Calculations with rigid-ion Morse in LAMMPS, made for one candidate at a time, are to find which of 10 crystals that contain germanium has a Young's modulus of 125.93 GPa, within 7.00 GPa. Previous calculations provide the volume per atom for all candidates.

| candidate | structure | volume per atom (Å³) |
|---|---|---|
| MgCoGeO4 | Imma | 10.498 |
| Ca6GeO8 | Fm-3m | 13.923 |
| Mg2GeO4 | P-3m1 | 11.402 |
| Mg2Ge3O8 | P6_3mc | 10.447 |
| ZrGeSn2O8 | Pm | 11.510 |
| SiGeSn2O8 | Cmmm | 10.356 |
| TiGe2SnO8 | Cmm2 | 10.271 |
| Zr2GeSnO8 | Immm | 11.722 |
| Si2GeSnO8 | P2/m | 9.450 |
| SiGeSn2O8 | P2_1 | 10.351 |

Earlier results for crystals that contain germanium show that those with a larger volume per atom mostly have a lower Young's modulus. This relation guides the choice among the candidates.

Mg2Ge3O8 is taken first, with a result of 178.44 GPa.

The result is too high. The next candidate therefore has a larger volume per atom: Mg2GeO4, at 11.402 Å³, which gives 125.41 GPa.

With this result the search is complete after two runs, and this crystal is the one sought.